**Screening single layers for a given electron affinity**

The task is to find, among 13 single layers, a crystal with an electron affinity of 5.6 eV, within 0.1 eV. We calculate the electron affinity for one candidate after another, with LDA in CP2K. The crystal structures used here had been relaxed beforehand with r2SCAN+D3(BJ).

For reference, we list the band gap of each candidate. These values come from earlier calculations.

```
candidate  band gap (eV)
Bi5SbTe9           0.769
Bi2Te3             0.884
Sb6Te7Se2          0.640
AlIn3Se4           1.546
BiSb5Te9           0.671
PbI2               2.389
Bi3SbTe6           0.786
GeP                1.617
GeBiTe3            0.996
ZrSeS              0.524
VF4                0.363
InSe               1.437
SbBr3              2.983
```

In earlier results for single layers, crystals whose band gap is larger mostly have an electron affinity that is smaller. This gives us a reasonable order in which to try the candidates.

We start the search with Bi5SbTe9 and obtain 4.7 eV. This is too low, so we turn to a crystal with a smaller band gap: VF4, whose band gap is 0.363 eV. It gives 7.3 eV. From a linear estimate based on the last two runs, the target should lie at a band gap near 0.628 eV. The closest candidate left is Sb6Te7Se2, with 0.640 eV. Its result is 4.7 eV. The last two results give a linear estimate. The target should lie at a band gap of about 0.544 eV. Among those left, ZrSeS is closest at 0.524 eV. It yields 5.6 eV. Since this falls within the tolerance, this crystal is the answer, found after four runs.